The volume per atom of Au4NCl (I-4m2) is to be brought to 16.563 Å³, within 0.080 Å³, by choosing the pressure. Calculations use LDA in SIESTA. Only the settings 0, 4, 8 and 16 GPa are available for calculation.

The first run, at 0 GPa, gives 17.533 Å³. The search has so far given a value that is too high. We used the fact that pressure lowers the volume per atom to choose the next setting. That setting is 4 GPa. The result is 17.020 Å³.

The last two runs, joined by a straight line, point to about 7.6 GPa. The closest available setting, 8 GPa, gives 16.585 Å³. The target is met within the tolerance. The search ends with this run.